## Tuning the volume per atom of TiSi (Cmmm) by biaxial strain in the (100) plane

The biaxial strain in the (100) plane at which TiSi (Cmmm) has a volume per atom of 14.98 Å³ (tolerance 0.03 Å³) is determined from a series of PET-OMat-S calculations with UPET. Calculations are available only at 0, +1, +2 and +3 %.

The first run, at 0 %, gives 14.62 Å³. It is known that stretching a crystal usually gives it more volume. As the value so far is too low, the search continued with +2 %. The result was 14.91 Å³. The value moved toward the target without reaching it, so the setting is taken further, to +3 %. Result: 15.07 Å³. No setting meets the tolerance. The neighbouring settings +2 % and +3 % bracket the target 14.98 Å³, but neither result is close enough. The closest is +2 %, with 14.91 Å³. Linear interpolation between the two results reaches the target at about +2.4 %.

Complete list of runs, in order of execution:

| strain (%) | volume per atom (Å³) |
|---|---|
| 0 | 14.62 |
| 2 | 14.91 |
| 3 | 15.07 |